# Minimum direct gap as a criterion for choosing among crystals that contain silicon

For 10 crystals that contain silicon, the minimum direct gap is not yet known. The crystal that reaches 3.56 eV, within 0.20 eV, is located by calculating the candidates successively with r2SCAN in the unnamed code. Known in advance for all candidates is the mean atomic mass, as listed here:

<table>
<tr><th>candidate</th><th>structure</th><th>mean atomic mass (u)</th></tr>
<tr><td>SiC</td><td>wurtzite</td><td>20.05</td></tr>
<tr><td>CaAlSiH</td><td>P3m1</td><td>24.04</td></tr>
<tr><td>SiGe</td><td>wurtzite</td><td>50.36</td></tr>
<tr><td>SiS2</td><td>Ibam</td><td>30.74</td></tr>
<tr><td>SiO2</td><td>P4_12_12</td><td>20.03</td></tr>
<tr><td>SiC</td><td>zinc blende</td><td>20.05</td></tr>
<tr><td>ZnSiP2</td><td>chalcopyrite</td><td>38.85</td></tr>
<tr><td>ZrSiO4</td><td>I4_1/amd</td><td>30.55</td></tr>
<tr><td>SiO2</td><td>P6_222</td><td>20.03</td></tr>
<tr><td>SiC</td><td>P6_3mc</td><td>20.05</td></tr>
</table>

The choice follows a trend seen in earlier results for crystals that contain silicon, in which a higher mean atomic mass mostly goes with a smaller minimum direct gap.

For SiGe, the first candidate, the calculation yields 0.79 eV.

Being too low, this result points to a crystal with a lower mean atomic mass. The choice falls on ZnSiP2 (38.85 u), which yields 1.55 eV.

The value lies below the target. The search therefore turns to ZrSiO4, whose mean atomic mass of 30.55 u is lower, and obtains 5.46 eV.

This is too high, so a crystal with a higher mean atomic mass is taken next: SiS2, whose mean atomic mass is 30.74 u. It gives 3.61 eV.

Since this result is within the tolerance, the crystal in question is the one looked for.